A crystal with the wanted energy above the bulk among sheets that contain molybdenum

This search covers 14 sheets that contain molybdenum. The aim is an energy above the bulk of 0.70 J/m², within 0.01 J/m², calculated with PBE+D3(BJ) in VASP, one crystal after another.

Earlier calculations give the mean nearest-neighbour distance for each candidate, listed in the table below.

\begin{tabular}{lrr}
\hline
candidate & form & mean nearest-neighbour distance (Å) \\
\hline
ZrMo2O8 & 2 layers & 1.7908 \\
WMoS4 & 2 layers & 2.4032 \\
W2MoTeS5 & single layer & 2.4370 \\
WMoSe4 & 4 layers & 2.5320 \\
MoAsF & 2 layers & 2.3156 \\
TiMo3Te8 & single layer & 2.7314 \\
WMoO4 & 2 layers & 2.0365 \\
W2MoSeS5 & single layer & 2.4200 \\
V2MoSiO10 & single layer & 1.6741 \\
CdMoTeO6 & 2 layers & 1.8769 \\
V2Mo2Te5Se3 & 2 layers & 2.6175 \\
NbWMoS6 & 2 layers & 2.4111 \\
VMoS4 & single layer & 2.3566 \\
W2Mo2Te7S & single layer & 2.6613 \\
\hline
\end{tabular}

Among sheets that contain molybdenum, a larger mean nearest-neighbour distance mostly goes with a higher energy above the bulk, according to earlier results. The search uses this to pick candidates.

We start with WMoS4 and get 0.56 J/m². Below target, so a larger mean nearest-neighbour distance is next: TiMo3Te8 (2.7314 Å) gives 0.70 J/m². That matches 0.70 J/m², and the search ends with this crystal after two runs.